In this example we search 10 crystals that contain nitrogen for one with a static permittivity of 29.36, within 2.00. Each candidate's static permittivity is calculated in turn with PBEsol in the unnamed plane-wave code.

Earlier calculations give the band gap for every candidate, as shown here.

| candidate | band gap (eV) |
|---|---|
| Sc3AlGaN5 (Cm) | 0.592 |
| Si2CN4 (P2_1/m) | 2.006 |
| MgZn2C3N6 (C2/m) | 2.341 |
| Y2ScGaN4 (R3m) | 0.499 |
| Sc4AlInN6 (C2/m) | 0.888 |
| Y2CN2O2 (P-3m1) | 3.906 |
| Zr2HfN4 (I-42d) | 1.440 |
| ScAl2InN4 (I-4) | 2.547 |
| AlGa3In2N6 (P1) | 1.321 |
| Ca2LiMg2B3N6 (Fmmm) | 1.968 |

In earlier results for crystals that contain nitrogen, the band gap and the static permittivity mostly move in opposite directions, with a larger band gap going with a lower static permittivity. This tells us which candidate to pick. We start with AlGa3In2N6, whose static permittivity comes out as 11.33. Too low. Following the rule of thumb, we move to a smaller band gap and try Y2ScGaN4 (0.499 eV), which gives 58.90. Using a linear estimate from the last two results, the target should lie at a band gap of about 1.009 eV. The nearest candidate left is Sc4AlInN6, at 0.888 eV, which gives 44.36. Let us take stock after three runs. The results and the rule we followed both point to band gap between 0.888 eV and 1.321 eV for the crystal we are looking for. Unfortunately, no untried candidate lies in that window, and so we stop. For the record, Sc4AlInN6 came closest, with 44.36.